We determine the biaxial strain in its plane at which WSeS (single layer) has a mean nearest-neighbour distance of 2.445 Å. The tolerance is 0.001 Å. Calculations use GFN1-xTB as implemented in tblite 0.8.0. Calculations are available only at -2, -1, 0, +1 and +2 %.

The initial setting is 0 %. It yields 2.456 Å. The result to date is too high. The next step follows from the fact that stretching a crystal usually moves its atoms apart. Setting −2 % gives 2.443 Å. The target lies between the results at −2 % and 0 %, so the next run is at −1 %, between the two. It gives 2.450 Å. Between −2 % and −1 %, two neighbouring settings, the result passes the target of 2.445 Å. Both results lie outside the tolerance. With 2.443 Å, −2 % is the closer of the two. The target would be reached at roughly −1.7 % on a straight line.